The search runs over 13 crystals that contain niobium. The target density of states near the Fermi level is 1.075 states/eV per atom, within 0.030 states/eV per atom. One candidate at a time gets an r2SCAN+SOC calculation in the unnamed code. The atoms were not relaxed in these runs. That step had been done before, with r2SCAN. Each candidate comes with a known mean atomic mass. The table shows these values.

| candidate | mean atomic mass (u) |
|---|---|
| TiTa2NbN4 (R3m) | 69.8 |
| NbRu2 (I4/mmm) | 98.3 |
| ZrNbC (R3m) | 65.4 |
| KLaNb2O6 (P4/mmm) | 46.0 |
| Nb2SbC (P6_3/mmc) | 79.9 |
| Ta6Nb (R-3) | 168.4 |
| NbAlRhMo (P4mm) | 79.7 |
| NbRuMoC (P-6m2) | 75.5 |
| Nb2AlN (P6_3/mmc) | 56.7 |
| TaNbRuC (P-6m2) | 96.7 |
| Ti3NbCN3 (P4mm) | 36.3 |
| NbN (WC type) | 53.5 |
| TaNbN2 (P3m1) | 75.5 |

Among crystals that contain niobium, earlier results link the two properties. A higher mean atomic mass mostly comes with a higher density of states near the Fermi level. That guides the next choice.

The first candidate is TaNbRuC. Its density of states near the Fermi level comes out at 0.570 states/eV per atom.

We fell short. So we pick Ta6Nb, which has a higher mean atomic mass of 168.4 u. The result is 1.325 states/eV per atom.

Above target. We go to NbRu2, with its lower mean atomic mass of 98.3 u, and get 0.733 states/eV per atom.

Start with the rule that guided the search. Combined with our results, it says the mean atomic mass should lie between 98.3 u and 168.4 u. Then compare that with the candidates still untried. There is no overlap. The nearest we came was 1.325 states/eV per atom, for Ta6Nb. So we stop here without finding the crystal we wanted.